### The minimum direct gap of crystals of two elements and the search for a target value

The question in this part is which of 12 crystals of two elements has a minimum direct gap of 3.4 eV, within 0.1 eV, where the minimum direct gap is calculated for one candidate at a time with vdW-DF-C09 in SIESTA 5.4.2. Each candidate is listed below together with its mean atomic mass, which was known in advance.

```
candidate             mean atomic mass (u)
ZrS2 (CdI2 type)                        52
Li3Sb (Fm-3m)                           36
GaS (P6_3/mmc)                          51
WSe2 (P6_3/mmc)                        114
Cu2O (Pn-3m)                            48
KH (rock salt)                          20
Mg2Si (antifluorite)                    26
ZnS (P6_3mc)                            49
SrH2 (Pnma)                             30
Ga2O3 (P3_121)                          37
WTe2 (P6_3/mmc)                        146
CdSe (zinc blende)                      96
```

For crystals of two elements, earlier results indicate that a higher mean atomic mass usually goes together with a smaller minimum direct gap. This helped in deciding which candidate to try.

1. I started with GaS, and its minimum direct gap comes out as 1.6 eV.
2. This is too low, so the next candidate should have a lower mean atomic mass: KH, with a mean atomic mass of 20 u, which gives 3.4 eV.

That is within the tolerance, which identifies this crystal as the one being searched for.